Finding the pressure that gives GeTe (R3m) a target mean nearest-neighbour distance

At what pressure does the mean nearest-neighbour distance of GeTe (R3m) come to 2.796 Å, within 0.001 Å? To find out, we ran LDA calculations in CP2K at several settings. Because runs can only be done at 0, 1.5, 3 and 4.5 GPa, the question has to be settled at one of these settings.

Starting from 3 GPa, the result is 2.789 Å.

Our current value is too low. Physics points the way here: pressure usually brings the atoms closer together. Following that, we moved to 0 GPa and obtained 2.809 Å.

Fitting a straight line through the two most recent results gives about 2.0 GPa, and the nearest setting, 1.5 GPa, yields 2.796 Å.

This meets the tolerance, and the search is finished.

Here is the full list of runs from this page, kept in the order we ran them.

```
pressure (GPa)  mean nearest-neighbour distance (Å)
3                                             2.789
0                                             2.809
1.5                                           2.796
```